Task: find the biaxial strain in the (0001) plane that brings the volume per atom of Mg3Sb2 (P-3m1) to 24.912 Å³. The result may deviate by 0.040 Å³. We compute with PBEsol in the unnamed code. Only the following settings can be computed: -2.25, -1.5, -0.75 and 0 %.

A run at 0 % comes first. It returns 25.753 Å³.

The value so far is too high. We know that stretching a crystal usually gives it more volume. The next setting is therefore -0.75 %. It gives 25.478 Å³.

From the last two runs, a straight line gives about -2.29 %. We take -2.25 %, the nearest setting. It returns 24.925 Å³.

This is within the tolerance. The search ends.